**Candidates for a given band gap from crystals of space group I4/mmm that contain oxygen**

This search covers 11 crystals of space group I4/mmm that contain oxygen. The target is a band gap of 2.2 eV, within 0.1 eV. HSE06@PBE calculations in GPAW 26.7.0 are run for one candidate at a time. Structural relaxation was done separately, using PBEsol. The following table gives the mean atomic mass of all candidates. These values were available before the search.

| candidate | mean atomic mass (u) |
|---|---|
| RbAgO | 70 |
| HfSn2O6 | 57 |
| Ba4Bi2O | 140 |
| Mg4Sb2O | 51 |
| Ca4Sb2O | 60 |
| Ba4Sb2O | 116 |
| Sr2SnO4 | 51 |
| Na4Br2O | 38 |
| Y2SeO2 | 58 |
| Li2Ag2I2O | 71 |
| Sr4Sb2O | 87 |

Earlier results indicate a rule for crystals of space group I4/mmm that contain oxygen. Those with a higher mean atomic mass mostly show a smaller band gap. The search relies on this rule.

1. First, Y2SeO2 is calculated. The result is 3.2 eV.
2. The value is above the target. The next candidate needs a higher mean atomic mass. Li2Ag2I2O has 71 u and gives 2.2 eV.

This matches the target of 2.2 eV within the tolerance. It is the crystal that was sought.